The question addressed is at which biaxial strain in the (0001) plane the volume per atom of CaAgAs (P-62m) reaches 21.559 Å³, within 0.050 Å³. This is answered by PET-MAD-S 1.6 calculations in UPET. The choice of setting is confined to -1.6, -0.8, 0, +0.8 and +1.6 %, as runs cannot be performed anywhere else.

A first run was made at -1.6 %, giving 20.857 Å³. The result so far is too low. Given that stretching a crystal usually gives it more volume, the appropriate next setting is -0.8 %, and the value obtained with it is 21.087 Å³. A straight line through the last two runs reaches the target at about +0.84 %. The nearest available setting, +0.8 %, was run next and gave 21.561 Å³. As the target is reached within the tolerance, the search is stopped. Three runs were made in all.